Searching point defects in crystals that contain gallium for a target substitution energy

The task is to find, among 8 point defects in crystals that contain gallium, the one with a substitution energy of 4.604 eV within 0.200 eV. Calculations with r2SCAN in VASP 6.6.1 treat the candidates one by one.

The following table gives the distance to the site's neighbours of each candidate from earlier calculations.

| candidate | crystal structure | defect | mean distance to neighbours (Å) |
|---|---|---|---|
| AlGaSbAs | R3m | Se-doped, cell of 28 atoms | 2.5640 |
| ZnGa2S4 | I-4 | Si-doped, cell of 35 atoms | 2.2477 |
| Ga2SbAs | P3m1 | Si-doped, cell of 36 atoms | 2.3943 |
| GaAl3N4 | P3m1 | Ge-doped, cell of 32 atoms | 1.9883 |
| Al2Ga3InN6 | Pm | Pb-doped, cell of 24 atoms | 2.2278 |
| Ga5Pd | I4/mcm | Au-doped, cell of 24 atoms | 2.7259 |
| GaInAsP | R3m | Ge-doped, cell of 32 atoms | 2.4415 |
| GaAgO2 | R-3m | N-doped, cell of 28 atoms | 1.9821 |

For point defects in crystals that contain gallium, earlier results link a larger distance to the site's neighbours to a lower substitution energy in most cases. The choice of the next candidate follows this trend.

Ge-doped GaAl3N4 comes first and gives 3.193 eV. Too low. A candidate with a smaller distance to the site's neighbours follows, namely N-doped GaAgO2 at 1.9821 Å, and yields 4.537 eV. This crystal is the one the search looks for, so the search stops here.